Among 12 films with (001) faces, I looked for one with an ionisation energy of 8.149 eV within 0.200 eV, calculating the ionisation energy with r2SCAN in the unnamed code for one candidate at a time.

The following table gives the previously calculated band gap for each candidate.

| candidate | crystal structure | film | band gap (eV) |
|---|---|---|---|
| HfTiO4(001) | P2/c | 5.1 Å | 3.3 |
| CaBr2(001) | rutile | 11.0 Å | 4.9 |
| SiGe(001) | C2/c | 9.6 Å, H-capped | 0.7 |
| ZrO2(001) | Pnma | 9.7 Å | 4.5 |
| LuGaO3(001) | C2/m | 11.9 Å | 2.2 |
| Pb2TeSe(001) | C2/m | 14.5 Å | 0.8 |
| TaInO4(001) | P2/c | 10.3 Å | 3.3 |
| Li2TiF6(001) | P4_2/mnm | 9.1 Å | 5.2 |
| SrHfO3(001) | Pnma | 11.5 Å | 4.3 |
| BaO(001) | rock salt | 13.7 Å | 2.5 |
| RuP4(001) | P-1 | 18.6 Å | 0.6 |
| Si(001) | Ia-3 | 6.7 Å, H-capped | 1.0 |

Within films with (001) faces, earlier calculations show that the ionisation energy mostly rises together with the band gap, such that a larger band gap means a higher ionisation energy. The search followed this trend.

I began with RuP4(001) and found an ionisation energy of 5.234 eV.

With the result too low, I selected HfTiO4(001), which has a larger band gap of 3.3 eV. It yielded 6.329 eV.

Since the result is below the target, the next candidate was Li2TiF6(001), with a larger band gap of 5.2 eV. This gave 8.848 eV.

With the result too high, I selected ZrO2(001), which has a smaller band gap of 4.5 eV. It yielded 6.392 eV.

A straight line through the last two results puts the target at a band gap of about 5.0 eV. Of the remaining candidates, CaBr2(001) comes closest, at 4.9 eV, and it gave 6.628 eV.

After five runs, the search ends without a match. The results so far, together with the rule that guided the search, place the wanted crystal at a band gap between 4.9 eV and 5.2 eV, yet none of the untried candidates falls in that interval. The closest value I obtained was 8.848 eV, for Li2TiF6(001).